We look for a crystal with a shear modulus of 46.82 GPa, within 5.00 GPa. There are 12 crystals of space group P-6m2 to choose from. Each candidate is calculated on its own, with PET-OMAD-S in UPET. We already know the formation energy of every candidate from earlier calculations:

\begin{tabular}{lr}
\hline
candidate & formation energy (eV/atom) \\
\hline
HfTaC2 & -0.7287 \\
BaLiAs & -0.9506 \\
LiMg7 & -0.0179 \\
ZrHfNb2N4 & -1.6277 \\
PdPtSnBi & -0.4133 \\
TiMoSi2 & -0.4337 \\
In2SbP3 & 0.1135 \\
InCuAu2 & 0.0358 \\
ZrTiN2 & -1.8472 \\
ZrTiC2 & -0.7716 \\
ZrHf5 & 0.0104 \\
Zr4AlSn & -0.4560 \\
\hline
\end{tabular}

Earlier results for crystals of space group P-6m2 show a pattern. Those with a higher formation energy mostly have a lower shear modulus. This guides our choice. The first candidate is ZrTiN2. The calculation gives 140.82 GPa. This is too high. So we pick a crystal with a higher formation energy: ZrTiC2, with -0.7716 eV/atom. It gives 152.99 GPa. The result for ZrTiC2 moved away from the target. This goes against the rule of thumb. So the formation energy is not all that counts. We continue the search. Since the value is too high, the next candidate is In2SbP3, with a higher formation energy of 0.1135 eV/atom. Its result is 25.49 GPa. A straight line through the last two results puts the target at a formation energy of about -0.0346 eV/atom. Of the crystals left, LiMg7 comes nearest, with -0.0179 eV/atom. It gives 19.29 GPa. With LiMg7, we are further from the target than before. The rule of thumb is not exact, and the formation energy is not the whole story. We continue. Since the value falls short, the search moves to PdPtSnBi, whose formation energy of -0.4133 eV/atom is lower. It gives 31.86 GPa. The value is below the target. So the next crystal should have a lower formation energy. Zr4AlSn has -0.4560 eV/atom, and it gives 50.74 GPa. This matches the target of 46.82 GPa. The search ends here.